**YFeO3 (P6_3/mmc): setting the volume per atom by biaxial strain in the (0001) plane**

We look for the biaxial strain in the (0001) plane that gives YFeO3 (P6_3/mmc) a volume per atom of 12.31 Å³, to within 0.02 Å³. Each run is a PBEsol calculation in Quantum ESPRESSO 7.5. The choice of settings is fixed. Calculations can be done at 0, +1.5, +3 and +4.5 %, and at no other values.

The first run, at 0 %, gives 12.20 Å³. We know that stretching a crystal usually gives it more volume. The current value is too low. This points to +3 % as the next setting. The result is 12.43 Å³. Draw a straight line through the last two results. It hits the target at about +1.4 %. We run the nearest setting, +1.5 %, and get 12.30 Å³. The result matches 12.31 Å³ within the tolerance. We stop here.

The table below lists every run described above, in the order in which it was made.

| strain (%) | volume per atom (Å³) |
|---|---|
| 0 | 12.20 |
| 3 | 12.43 |
| 1.5 | 12.30 |